### Crystals that contain indium: locating a crystal with a prescribed minimum optical phonon frequency

To identify a crystal with a minimum optical phonon frequency of 32.10 cm⁻¹ (tolerance 3.00 cm⁻¹) among 10 crystals that contain indium, PET-OMAD-S+D3(BJ) calculations were run in UPET for one candidate at a time. Previously calculated values of the mean nearest-neighbour distance for the candidates are summarised below.

| candidate | structure | mean nearest-neighbour distance (Å) |
|---|---|---|
| GaInAsN | P3m1 | 2.17 |
| Al2GaInN4 | P-42m | 1.93 |
| AlInP2 | P-4m2 | 2.40 |
| Ga5In2P7 | R3m | 2.36 |
| GaIn4Sb2As3 | Cm | 2.58 |
| YSc2In2N5 | R3m | 2.27 |
| AlGa2In3As6 | P-4m2 | 2.49 |
| ScAlIn2N4 | Cm | 1.99 |
| AlIn4As5 | R3m | 2.55 |
| Sc3In2N5 | R-3m | 2.24 |

The choice was guided by earlier results for crystals that contain indium, in which a larger mean nearest-neighbour distance mostly went with a lower minimum optical phonon frequency.

For AlGa2In3As6, the first crystal calculated, the result was 39.17 cm⁻¹. As the last result was too high, the search moved to a larger mean nearest-neighbour distance and took AlIn4As5 (2.55 Å), giving 31.05 cm⁻¹. This matched the target of 32.10 cm⁻¹ within the tolerance, so this crystal was the one being looked for.